The density of Al2GaInN4 (Cm) as the strain along [010] under uniaxial stress is varied

In this exercise we ask at which strain along [010] under uniaxial stress the density of Al2GaInN4 (Cm) reaches 5.052 g/cm³, within 0.006 g/cm³. We answer the question with SevenNet-l3i5 calculations in SevenNet 0.13.0. The calculations in this exercise can only be run at the following settings: -2.4, -1.2, 0, +1.2 and +2.4 %.

Our first run is at +2.4 %, and it comes out at 4.982 g/cm³. Since the value is too low and stretching a crystal usually lowers its density, there is no need to test settings on the other side. The next run, at +1.2 %, produces 5.008 g/cm³. A linear estimate from the last two runs puts the target at roughly −0.8 %. The nearest setting available is −1.2 %, which gives 5.064 g/cm³. The target now lies between the results at −1.2 % and +1.2 %, so we try 0 %, which lies between them. It gives 5.035 g/cm³. Although the target of 5.052 g/cm³ lies between the results for −1.2 % and 0 %, which are neighbours among the available settings, neither result is close enough to count. The best we can report is −1.2 %, giving 5.064 g/cm³. Interpolating linearly between the two results suggests that the target would be reached at about −0.7 %.